Which of 11 crystals that contain germanium has a formation energy of −0.5355 eV/atom, within 0.0300 eV/atom? The formation energy is calculated with HSE06 in the unnamed code, one candidate at a time. Each candidate's mean atomic mass is known in advance and listed below.

| candidate | structure | mean atomic mass (u) |
|---|---|---|
| Cd2Ge3 | C2/m | 88.5 |
| Si3Ge2SnN8 | Cc | 32.9 |
| CoPtSiGe | Pmc2_1 | 88.7 |
| CoGe2 | fluorite | 68.1 |
| BaGe5 | P6/mmm | 83.4 |
| Si6GeSn5N16 | P1 | 37.8 |
| TaWMo2Si4Ge4 | Imm2 | 80.0 |
| GeSn3 | I-42d | 107.2 |
| SiGeO4 | F-43m | 27.5 |
| Zn2Ge3 | C2/m | 69.7 |
| Mg2Ge3 | C2/m | 53.3 |

Guiding the choice is a trend from earlier results for crystals that contain germanium: those with a higher mean atomic mass mostly have a higher formation energy. For Si6GeSn5N16, the first candidate, the formation energy is −0.3994 eV/atom. Too high. Turning to a lower mean atomic mass, the next candidate is Si3Ge2SnN8 (32.9 u), which gives −0.5275 eV/atom. This is the crystal that was looked for. It meets −0.5355 eV/atom, and the search needed two runs.